At which biaxial strain in the (001) plane does LaAl2BiO6 (P4_2/mcm) attain an effective hole mass of 0.552 mₑ within 0.020 mₑ? I address this question with r2SCAN in VASP 6.6.1. Only the settings -3, -2, -1 and 0 % could be computed, so the answer has to be chosen from among them.

At 0 %, the first calculation yields 1.061 mₑ. I began at an extreme of the setting range and obtained a value above the target. That left settings on one side only, and I continued with -2 %, which yielded 0.642 mₑ.

Moving on in the same direction to -3 %, since the last step fell short, I find 0.561 mₑ. This matches the target of 0.552 mₑ within the tolerance, so I stopped the search after three runs.